## Which of the films that contain indium has the wanted ionisation energy

I search 10 films that contain indium for an ionisation energy of 5.291 eV, allowing 0.080 eV. One candidate at a time, I compute the ionisation energy with PBEsol in VASP 6.6.1.

From earlier calculations, the candidates have the following mean nearest-neighbour distances.

| candidate | crystal structure | film | mean nearest-neighbour distance (Å) |
|---|---|---|---|
| Al2In3SbP4(010) | Cm | 4.1 Å | 2.418 |
| Ga2InSb2As(11-20) | P3m1 | 8.6 Å | 2.587 |
| Ga3InAs2P2(010) | Cm | 4.0 Å | 2.352 |
| AlIn2Sb3(010) | Imm2 | 20.3 Å | 2.723 |
| GaInSb2(11-20) | R3m | 8.9 Å | 2.689 |
| AlIn3N4(10-10) | – | 12 Å, Al at the surface | 2.020 |
| LiInF4(010) | Pbcn | 5.9 Å | 1.919 |
| Ga5InAs6(10-10) | P31m | 18.2 Å | 2.452 |
| InAs(110) | zinc blende | 6.6 Å | 2.631 |
| AlInO3(11-20) | R3c | 7.7 Å | 1.906 |

Among films that contain indium, a larger mean nearest-neighbour distance has mostly gone with a lower ionisation energy in earlier results, and this guides my choice. I start with LiInF4(010), whose ionisation energy comes out as 9.226 eV. The value is too high, so the next candidate is AlIn2Sb3(010), with a larger mean nearest-neighbour distance of 2.723 Å. It yields 4.597 eV. A linear estimate from the last two results gives a mean nearest-neighbour distance of about 2.602 Å. The closest remaining candidate is Ga2InSb2As(11-20) (2.587 Å), which yields 4.665 eV. To bring the value up I need a smaller mean nearest-neighbour distance, so I calculate Ga5InAs6(10-10) (2.452 Å) and find 4.901 eV. The value is too low, so the next candidate is Ga3InAs2P2(010), with a smaller mean nearest-neighbour distance of 2.352 Å. It yields 5.347 eV. This is the crystal I was looking for, found after five runs.